Among 13 crystals that contain oxygen, I looked for one with a minimum direct gap of 4.73 eV (within 0.10 eV), calculating candidates one by one with r2SCAN in GPAW 26.7.0. Structural relaxation was carried out separately, with PBE, prior to these calculations. The mean atomic mass of each candidate is already known and is listed below.

| candidate | mean atomic mass (u) |
|---|---|
| Si2GeCO8 (P3) | 22.4 |
| HgSO4 (F-43m) | 49.4 |
| LiTa2AuO6 (R3) | 66.2 |
| Mg2SiSnO6 (R3) | 29.1 |
| AlGaO3 (R-3) | 28.9 |
| LaYAl2O6 (Imm2) | 37.8 |
| Ba3Ti2SnO9 (P4/mmm) | 51.4 |
| YAl3O6 (C2/m) | 26.6 |
| ScGa2InO6 (Cm) | 39.5 |
| ScTaPb2O6 (Fm-3m) | 73.6 |
| SnO2 (fluorite) | 50.2 |
| MgZnO2 (R-3m) | 30.4 |
| LiTaNbAgO6 (C2) | 48.5 |

Earlier results for crystals that contain oxygen show that those with a higher mean atomic mass mostly have a smaller minimum direct gap, and this is used to guide the choice of candidates.

The calculation for HgSO4, the first candidate, gives 2.39 eV. The value is too low. Moving to a lower mean atomic mass, the next candidate was Si2GeCO8, with 22.4 u, and it gave 4.77 eV. This crystal is therefore the one that was sought.